# Density of states near the Fermi level as a selection criterion for crystals of space group Amm2

Which of 8 crystals of space group Amm2 has a density of states near the Fermi level of 0.44 states/eV per atom, within 0.01 states/eV per atom? The density of states near the Fermi level is calculated with r2SCAN+rVV10 in the unnamed plane-wave code, one candidate at a time. Values of volume per atom, known from earlier calculations, are as follows for each candidate.

```
candidate    volume per atom (Å³)
Pd4Pt2Si3                  14.173
Ta2Co4Si3Ge                12.639
Al3NiCuRu                  12.936
Al3NiCuPt                  13.239
Ni2Pd4Si3                  12.909
Al3NiCuRh                  12.955
V2Co4Si3Ge                 12.736
Al3CoNiCu                  12.218
```

For crystals of space group Amm2, earlier results suggest that a larger volume per atom usually comes with a lower density of states near the Fermi level, so the choice follows that trend.

1. For Ni2Pd4Si3, chosen first, the result is 0.22 states/eV per atom.
2. The value is too low. Moving to a smaller volume per atom, we calculate Al3CoNiCu, whose volume per atom is 12.218 Å³, and obtain 0.46 states/eV per atom.
3. Since the value exceeds the target, we turn to a crystal with a larger volume per atom, Ta2Co4Si3Ge (12.639 Å³). Its result is 0.44 states/eV per atom.

Its result lies within the tolerance, so this is the crystal that was looked for.